This search asks which of 12 crystals that contain hafnium reaches a maximum instantaneous d-shell moment of 1.56 μB, within 0.03 μB. We use PBEsol+DMFT in w2dynamics and calculate one candidate at a time. Keep in mind that a different method, r2SCAN, was used to relax the crystal structures before these calculations were done. The DMFT results are for the paramagnetic state at 600 K. Before starting, it helps to look at the maximum lasting d-shell moment of the candidates, which earlier calculations have already provided.

| candidate | max. lasting moment of a d shell (μB) |
|---|---|
| Hf3NbN4 (Pmmm) | 0.10 |
| ZrHf2TiO2 (C2/m) | 0.07 |
| HfTiSi (P-62m) | 0.08 |
| HfWMoN3 (Imm2) | 0.17 |
| HfTaVN3 (P-6) | 0.18 |
| HfAlIrRu (F-43m) | 0.00 |
| HfAlNi2 (Heusler) | 0.09 |
| HfTi3N4 (Pmmm) | 0.11 |
| HfTaNbRu3 (P4mm) | 0.17 |
| HfTiO (P2/m) | 0.07 |
| HfZnPd6 (P4/mmm) | 0.04 |
| Hf2TiC3 (I4/mmm) | 0.04 |

Among crystals that contain hafnium, earlier results show that the maximum instantaneous d-shell moment is mostly larger when the maximum lasting d-shell moment is larger. This guided which candidate we tried.

Our first choice is HfTiSi, with a calculated maximum instantaneous d-shell moment of 1.63 μB. The result is above the target. Following the rule of thumb, we turn to a smaller maximum lasting d-shell moment and try ZrHf2TiO2 (0.07 μB), which gives 1.53 μB. This crystal is therefore the one we set out to find, with 1.56 μB as the target, and no further candidates needed checking.